Finding the share of As replaced by Sb at which ZnGaAsS (R3m) reaches a target volume per atom

The aim is the share of As replaced by Sb at which ZnGaAsS (R3m) has a volume per atom of 22.54 Å³, to within 0.20 Å³. Calculations use PET-OMat-S in UPET. Runs are restricted to 0, 33.3, 66.7 and 100 %, and the search is confined to these settings.

A first run at 0 % yields 22.13 Å³. The first run used the setting at one end of the range, and its result was too low. Only settings on one side remain, so the next run used 66.7 %, which gave 24.24 Å³. The results at 0 % and 66.7 % bracket the target. A run at 33.3 % gives 23.16 Å³. No setting reaches the target. The neighbouring settings 0 % and 33.3 % bracket 22.54 Å³, but neither result is within the tolerance. The closer one is 0 %, at 22.13 Å³, and a straight line between the two results would reach the target at about 13 %.

All runs are collected in the following table in the order they were carried out.

```
share replaced (%)	volume per atom (Å³)
0	22.13
66.7	24.24
33.3	23.16
```